Screening crystals of space group P-3m1 for a given minimum direct gap

Among 9 crystals of space group P-3m1, we look for one whose minimum direct gap is 1.43 eV, to within 0.03 eV. Each candidate is calculated separately with r2SCAN+D4, using VASP. All structures had first been relaxed with PBE+D3(BJ), and the calculations were then done on those structures.

Each candidate comes with a known mean atomic mass, listed here.

| candidate | mean atomic mass (u) |
|---|---|
| Ga2TeSe | 87 |
| Sb2S3 | 68 |
| In2S3 | 65 |
| Al2Se3 | 58 |
| In2SeS | 85 |
| ZnAl2SiO6 | 24 |
| GaInS2 | 62 |
| MgH2O2 | 12 |
| Cd3SeS2 | 80 |

The choice is guided by what earlier results show for crystals of space group P-3m1. Within this group, a higher mean atomic mass mostly comes with a smaller minimum direct gap.

For Ga2TeSe, the first crystal we calculate, the minimum direct gap is 0.67 eV. This is too low, so we turn to a crystal with a lower mean atomic mass: Sb2S3, whose mean atomic mass is 68 u. It gives 0.51 eV. This result for Sb2S3 lies further from the target, which the rule of thumb did not predict. So the mean atomic mass is only part of the picture, and we carry on. Since the value is too low, the next candidate should have a lower mean atomic mass. We take Al2Se3, with 58 u, which gives 1.47 eV. From a linear estimate based on the last two runs, the target should lie at a mean atomic mass near 58 u. The closest candidate left is GaInS2, with 62 u. Its result is 1.44 eV. Since this falls within the tolerance, this crystal is the answer, found after four runs.